Among 13 crystals that contain germanium, I looked for one with a density of 4.9 g/cm³, within 0.3 g/cm³. I calculated the density with LDA in VASP 6.6.1, one candidate at a time. For all candidates the mean atomic mass was known beforehand, as listed here.

```
candidate            mean atomic mass (u)
ZrHfSiGeO8 (I-4m2)                     42
GeFe2O4 (spinel)                       35
Zn4Si3GeN8 (P1)                        33
RbKGe2O3 (R-3m)                        45
Ge5Sn2S7 (C2/m)                        59
NiPdPt2Ge4 (P2_1)                     106
Pd3Pt2Ge2Sn3 (P3m1)                   121
GePb9 (R3m)                           194
ZrGe2O6 (C222)                         37
GeSnS2 (P4/mmm)                        64
Si2Ge (I-4m2)                          43
Lu4PdGe8 (Pmm2)                       107
Ge2Bi2Te5 (Cm)                        133
```

Earlier results show that, among crystals that contain germanium, a higher mean atomic mass mostly goes with a higher density. This guided which candidate I tried next. First I calculated ZrGe2O6 and got 3.2 g/cm³. The result was below the target, so the next run was Ge5Sn2S7, with its higher mean atomic mass of 59 u. It gave 4.9 g/cm³. Since this result is within the tolerance, I stopped here. This is the crystal the search was for.